## Selection of a crystal by effective hole mass from crystals of four elements

The task was to identify which of 11 crystals of four elements has an effective hole mass of 0.9 mₑ within 0.1 mₑ. The effective hole mass was computed successively for individual candidates with HSE06 in the unnamed code.

Earlier calculations provide the band gap for all candidates, as summarised below.

| candidate | structure | band gap (eV) |
|---|---|---|
| LiYRhSb | F-43m | 1.03 |
| ScInB2O6 | R-3 | 5.98 |
| La2ScAlO6 | C2/m | 5.49 |
| ZrSnPb2O6 | Pmm2 | 3.86 |
| AlIn2AsP2 | Cm | 1.71 |
| ScAlGa2O6 | C2/m | 3.61 |
| BaTi2PbO6 | Pmm2 | 3.31 |
| Ga6SbAsP4 | C222 | 1.52 |
| LiScRhSb | F-43m | 1.18 |
| Si2GeSn3N8 | Cm | 2.47 |
| TaNbAg2O6 | R3 | 3.58 |

Earlier results for crystals of four elements show that those with a larger band gap mostly have a larger effective hole mass. This trend was used to guide the choice among the candidates. We began with AlIn2AsP2, for which the effective hole mass is 0.2 mₑ. With the value below the target, the search moved to ZrSnPb2O6, a crystal with a larger band gap (3.86 eV), which gives 0.9 mₑ. With the tolerance met, this crystal is identified as the one sought.